### Finding the biaxial strain in the (110) plane that gives Hf3TiCN3 (P4mm) the wanted volume per atom

Task: find the biaxial strain in the (110) plane at which the volume per atom of Hf3TiCN3 (P4mm) reaches 11.390 Å³, within 0.040 Å³. Calculations use PBE in VASP 6.6.1. Results can be obtained only for -2, -1, 0, +1 and +2 %.

We begin at 0 % and get 11.466 Å³.

The last result was too high. The next step follows because stretching a crystal usually gives it more volume. It is -1 %, which gives 11.285 Å³.

No setting meets the tolerance. The target 11.390 Å³ lies between the results for -1 % and 0 %, two neighbouring settings. Neither is close enough. The nearest is 0 %, with 11.466 Å³. A straight line between the two results reaches the target at about -0.4 %.